The task is to find the strain along [110] under uniaxial stress at which the mean nearest-neighbour distance of Ti3AlB (Pm-3m) reaches 2.286 Å, within 0.002 Å. This is answered by calculations with SevenNet-0 in SevenNet 0.13.0. The settings for which runs can be made are limited to -3.6, -2.4, -1.2 and 0 %. Values between or beyond these cannot be calculated.

Starting at 0 %, the calculation gives 2.297 Å. The current value is too high. It is known that stretching a crystal usually moves its atoms apart, so the search continues with -1.2 %, which yields 2.286 Å. This is within the tolerance, and the search ends here.